For ZnCd3Te4 (P-43m), the share of Te replaced by S is sought at which the lattice parameter a comes to 6.3026 Å (within 0.0300 Å). Calculations with PET-MAD-S 1.6+D3(BJ) in UPET were used for this. Only a fixed set of settings can be used for the runs, namely 0, 25, 50, 75 and 100 %.

At 0 %, a value of 6.3989 Å is obtained. 25 % was taken next, giving 6.2312 Å. This follows because the first run, made at an extreme setting, was too high, so only settings on one side were left. No available setting reaches the target of 6.3026 Å within tolerance. It is bracketed by the neighbouring settings 0 % and 25 %, of which 25 % is closer, with 6.2312 Å. From a straight line between the two results, the target would be met at about 14 %.